The question here is at which pressure the basal-plane lattice thermal conductivity at 300 K of Ca2ZnN2 (I4/mmm) reaches 14.39 W/(m K), within 0.70 W/(m K). I answered it with PBEsol calculations in Quantum ESPRESSO 7.5. Keep in mind that we can run it at 0, 4, 8 and 16 GPa, and at no other setting.

The first run was at 0 GPa, with a result of 9.96 W/(m K).

The first run was at one end of the available settings, and its result came out too low. That leaves only the settings on one side, so the next run used 8 GPa, which gives 17.41 W/(m K).

Going by a straight line through the last two points, the target should be reached near 4.8 GPa. The nearest available setting, 4 GPa, gave 13.92 W/(m K).

This result is close enough to 14.39 W/(m K), so no further runs are needed. The search took three runs in total.

For reference, this is the full list of runs, in the same order as they were carried out.

```
pressure (GPa)	basal-plane lattice thermal conductivity at 300 K (W/(m K))
0	9.96
8	17.41
4	13.92
```